# Dependence of the transverse strain of NiO (P4_2/mmc) on strain along [100] under uniaxial stress

At which strain along [100] under uniaxial stress does the transverse strain of NiO (P4_2/mmc) come to 0.275 %, within a tolerance of 0.050 %? This is established through calculations with LDA using CP2K. Only the settings -2, -1, +1 and +2 % are accessible to calculation.

An initial calculation at +2 % yields -0.484 %. It is known that a crystal that is stretched in one direction usually shrinks across it. As the value at this stage is too low, the search proceeds to -1 %, which gives 0.249 %. The result is therefore close enough to the target of 0.275 %, and the search ends after two runs.